The question is which of the 13 crystals that contain arsenic reaches a maximum zone-centre phonon frequency without LO shift of 241.7 cm⁻¹ within 9.0 cm⁻¹. Each candidate gets its own calculation with PET-MAD-S 1.6+D3(BJ) in UPET 0.3.1.

For each candidate, the volume per atom is already known from earlier calculations. The values follow.

```
candidate         volume per atom (Å³)
Ga4InAs5 (I-4)                    23.5
SbAsTeSe2 (P2/m)                  26.6
As2Se3 (C2/m)                     24.3
SbAsI6 (R3)                       38.8
AlIn2As3 (P3m1)                   26.1
Y4As2Se3 (P-6m2)                  27.6
GaInAs2 (P3m1)                    25.2
Ga5AsP4 (R3m)                     20.4
AlIn4As5 (R3m)                    26.9
AsP5 (Cm)                         20.3
Al10SbAsP8 (Pm)                   21.2
Al4GaAs5 (Imm2)                   22.6
Zn2AsBr (P2)                      22.7
```

For crystals that contain arsenic, earlier results link volume per atom and maximum zone-centre phonon frequency without LO shift. A larger volume per atom usually comes with a lower maximum zone-centre phonon frequency without LO shift. The next candidate is chosen on this basis. The first candidate is Ga4InAs5. Its maximum zone-centre phonon frequency without LO shift comes out at 258.6 cm⁻¹. The result lies above the target. Next is As2Se3, with a larger volume per atom of 24.3 Å³. It gives 254.1 cm⁻¹. Since this exceeds the target, the search moves to a larger volume per atom. AlIn2As3 has 26.1 Å³ and gives 364.9 cm⁻¹. AlIn2As3 moved the result the wrong way despite its volume per atom. The volume per atom does not decide everything. The search continues. To bring the value down, the next candidate needed a larger volume per atom, so I took Y4As2Se3 (27.6 Å³), which gave 245.5 cm⁻¹. Its value meets the target of 241.7 cm⁻¹. This is the crystal that was looked for.